Among 12 point defects in crystals that contain oxygen, I searched for a maximum gap near the Fermi level of 1.004 eV within 0.100 eV, running PBEsol in GPAW 26.7.0 for one candidate at a time.

Known changes in volume per atom from earlier calculations, per candidate:

| candidate | crystal structure | defect | change in volume (%) |
|---|---|---|---|
| TeSO6 | R-3 | Nb-doped, cell of 32 atoms | 2.14 |
| KLaO2 | R-3m | Ba-doped, cell of 28 atoms | 1.54 |
| SiCO4 | P2_1 | Al-doped, cell of 24 atoms | 15.82 |
| Ge2N2O | Cmc2_1 | P-doped, cell of 30 atoms | 1.74 |
| HfSiO4 | I4_1/amd | Pb-doped, cell of 36 atoms | 1.22 |
| LuBO3 | R-3c | 25% Zn | 3.80 |
| In2O3 | R-3c | 12.5% Sn | 1.18 |
| ZrHfGe2O8 | I-4m2 | In-doped, cell of 36 atoms | 2.22 |
| ZrHfTiGeO8 | Pm | 6.25% N | 0.74 |
| SiGeO4 | Cmmm | 6.25% N, +2% biaxial strain in the (001) plane | 0.52 |
| GeSnO4 | P-42_1m | Ta-doped, cell of 24 atoms | 1.15 |
| HfTiO4 | Pmma | 25% Pd | 0.64 |

For point defects in crystals that contain oxygen, previous results show a trend: larger change in volume per atom, mostly larger maximum gap near the Fermi level. The choice of candidates follows it.

Starting with Nb-doped TeSO6, the maximum gap near the Fermi level comes out as 1.547 eV. Too high, so next a crystal with a smaller change in volume per atom: HfTiO4 with 25% Pd (0.64 %), which gives 1.061 eV. This crystal meets the target within the tolerance. Total: two runs.